Aim: find the pressure at which CsPb2Cl5 (I4/mcm) has a lattice parameter c of 13.5379 Å, within 0.0500 Å. The runs use PBE in SIESTA. For reference, the available settings are 0, 1, 2 and 3 GPa, and no others.

We begin at 0 GPa, which gives 14.4971 Å. Because pressure usually shortens the lattice parameters, and the current value is too high, 2 GPa is the setting to try next. It gives 13.7760 Å.

By a linear estimate the target sits at about 2.7 GPa, so the next run is at the nearest available setting, 3 GPa. Result: 13.5243 Å. Inside the tolerance, so no further runs are needed. Three runs in all.